# Finding a crystal with a chosen minimum optical phonon frequency among crystals of the Cu3Au type

Among 11 crystals of the Cu3Au type, we look for one whose minimum optical phonon frequency comes to 129.5 cm⁻¹, allowing 3.0 cm⁻¹ either way. We calculate the minimum optical phonon frequency with SevenNet-0 in SevenNet 0.13.0, one crystal at a time. The table below lists the volume per atom of each candidate, known from earlier calculations.

| candidate | volume per atom (Å³) |
|---|---|
| LuMg3 | 24.58 |
| GaPt3 | 15.36 |
| TaCd3 | 20.11 |
| ZrZn3 | 16.84 |
| InAg3 | 19.03 |
| CrPt3 | 15.06 |
| TiNi3 | 11.73 |
| NbCo3 | 12.15 |
| CrRh3 | 13.82 |
| Co3Mo | 11.63 |
| Ni3Si | 10.68 |

Among crystals of the Cu3Au type, a larger volume per atom mostly goes together with a lower minimum optical phonon frequency, as earlier results show. This gives us a useful hint for choosing the next candidate. Our first choice is CrRh3, and the calculation gives 116.5 cm⁻¹. Since the value is too low, a crystal with a smaller volume per atom is chosen next. This is NbCo3, with 12.15 Å³, and it gives 119.0 cm⁻¹. Too low. So the next pick has a smaller volume per atom. Ni3Si, with 10.68 Å³, gives 130.3 cm⁻¹. We can stop here: this crystal meets the target of 129.5 cm⁻¹.